Screening crystals that contain indium for a crystal with a given Debye temperature

The question here is which of 13 crystals that contain indium has a Debye temperature of 499.4 K, within 10.0 K. The Debye temperature is calculated with PET-OMAD-S in UPET 0.3.1, one candidate at a time. We begin from the volume per atom of each candidate, known from earlier calculations and shown in the table below.

| candidate | structure | volume per atom (Å³) |
|---|---|---|
| Ga3In2P5 | R3m | 22.2 |
| VInO4 | Cmcm | 13.6 |
| AlGa2In2N5 | C222_1 | 12.7 |
| AlGaIn4As2P4 | Cm | 24.5 |
| In3Ag3TeSe5 | Cm | 22.4 |
| InAuP2 | R3m | 22.8 |
| In3SbAs2 | I-4m2 | 30.3 |
| AlGa2In2Sb5 | C222_1 | 31.0 |
| AlInSbP | Pmm2 | 26.9 |
| Sc3InN4 | Pm-3m | 11.5 |
| In5Sb3As2 | I-4m2 | 32.0 |
| ZrHf6InN8 | Fm-3m | 11.6 |
| Al2InAs2N | I-4m2 | 19.1 |

In earlier results for crystals that contain indium, the volume per atom and the Debye temperature mostly move in opposite directions, those with a larger volume per atom having a lower Debye temperature. We follow this trend in choosing. For In3SbAs2, the first candidate, the result is 210.1 K. Since the result is too low, we move to Al2InAs2N, whose volume per atom of 19.1 Å³ is smaller. Its result is 334.0 K. This is too low, so we turn to a crystal with a smaller volume per atom: Sc3InN4, with 11.5 Å³. It gives 727.0 K. The last two results, taken along a straight line, point to a volume per atom of about 15.9 Å³. Among those left, VInO4 with 13.6 Å³ is nearest, and it gives 414.3 K. A linear estimate from the last two results suggests a volume per atom near 13.0 Å³. The closest remaining candidate is AlGa2In2N5, at 12.7 Å³, which yields 498.6 K. This is the crystal we wanted, and the search ended after five runs.